Task: among 14 crystals of space group Pa-3, find one with an elastic constant C11 of 378.3 GPa ± 10.0 GPa. Each candidate is calculated separately with PBEsol in VASP 6.6.1. Previous calculations provide the volume per atom for each candidate, shown in the table.

| candidate | volume per atom (Å³) |
|---|---|
| CuS2 | 15.51 |
| RhSe2 | 17.92 |
| NiAs2 | 15.52 |
| OsTe2 | 21.79 |
| NiSe2 | 16.54 |
| AlAs | 20.95 |
| FeTe2 | 19.65 |
| OsS2 | 14.70 |
| PbO2 | 12.97 |
| PdSe2 | 19.41 |
| AlN | 10.01 |
| CdTe2 | 30.09 |
| OsSe2 | 17.49 |
| HfO2 | 11.23 |

Guide for the choice: in earlier results for crystals of space group Pa-3, the elastic constant C11 was mostly lower where the volume per atom was larger. First run: RhSe2, giving 239.3 GPa. Too low, so next comes a crystal with a smaller volume per atom: PbO2, at 12.97 Å³. It gives 215.3 GPa. PbO2 gives a result further from the target than its volume per atom would suggest. The volume per atom is not all that counts, and the search goes on. Since that is too low, AlN, with a smaller volume per atom of 10.01 Å³, is next. Result: 381.0 GPa. This crystal is the one sought, and the search ends here.